To find which of 13 crystals of two elements has a maximum zone-centre phonon frequency without LO shift of 250 cm⁻¹ within 30 cm⁻¹, calculations with r2SCAN+rVV10 in VASP 6.6.1 were carried out candidate by candidate. The volume per atom of each candidate, as known from earlier calculations, is listed in the following table.

| candidate | structure | volume per atom (Å³) |
|---|---|---|
| CrSe2 | P6_3/mmc | 19.0 |
| Sc2Se3 | R-3m | 24.3 |
| LiMg | CsCl type | 20.0 |
| Sb2Se3 | R-3m | 27.2 |
| CoSi2 | fluorite | 12.5 |
| CoPt | CsCl type | 13.7 |
| MgI2 | CdI2 type | 34.3 |
| Sb2Te3 | R-3m | 33.0 |
| SnS2 | CdI2 type | 23.0 |
| BN | Fmm2 | 8.9 |
| BAs | P-6m2 | 18.6 |
| GaN | zinc blende | 11.4 |
| TiS2 | CdI2 type | 19.2 |

Earlier results for crystals of two elements show that those with a larger volume per atom mostly have a lower maximum zone-centre phonon frequency without LO shift. This relation was used to guide the choice of candidates.

A value of 1364 cm⁻¹ was obtained for the first candidate, BN.

A crystal with a larger volume per atom was needed after this high value, and MgI2, at 34.3 Å³, was calculated, giving 263 cm⁻¹.

The result matches the target of 250 cm⁻¹, and the search among the crystals was ended.